**Value of the pressure for a chosen volume per atom in Ti3Cu5Mo2 (P3m1)**

The volume per atom of Ti3Cu5Mo2 (P3m1) should reach 13.08 Å³, within 0.05 Å³. The pressure needed for this is found from PBEsol calculations in VASP. Calculations are available only at the following settings: 0, 5, 10 and 15 GPa.

A first run is made at 0 GPa. It gives 13.82 Å³. The value so far is too high. Since pressure lowers the volume per atom, the next run uses 5 GPa, which gives 13.41 Å³. Drawing a straight line through the last two results puts the target near 9.0 GPa. At 10 GPa, the nearest setting, the value is 13.05 Å³. This is within the tolerance, which ends the search after three runs.